The task is to find which of 10 crystals that contain boron has an effective hole mass of 0.7 mₑ, within 0.1 mₑ. The effective hole mass is calculated for one candidate at a time, with PBEsol in Quantum ESPRESSO. Earlier calculations provide the band gap for each of the candidates, which we collect in the table below.

| candidate | structure | band gap (eV) |
|---|---|---|
| ScBSe3 | R-3c | 0.8 |
| Al3B4N7 | R3m | 2.9 |
| GaBN2 | P-4m2 | 3.0 |
| Ga3BP4 | R3m | 0.7 |
| ScInBN3 | P3m1 | 1.1 |
| Al2GaB2N5 | R3m | 2.6 |
| Al5BP6 | Cm | 1.1 |
| KBe2BCl2O3 | R32 | 5.7 |
| AlB3N4 | Cm | 4.4 |
| B3SbAsP | Imm2 | 0.4 |

Within crystals that contain boron, those with a larger band gap have in earlier results mostly shown a larger effective hole mass, so the band gap serves as a guide when choosing among the candidates.

Beginning with Al5BP6, we find an effective hole mass of 0.4 mₑ.

Since the result is below the target, we turn to a crystal with a larger band gap, namely Al2GaB2N5 (2.6 eV). It gives 0.7 mₑ.

With 0.7 mₑ, Al2GaB2N5 meets the target of 0.7 mₑ, and the search ends after two runs.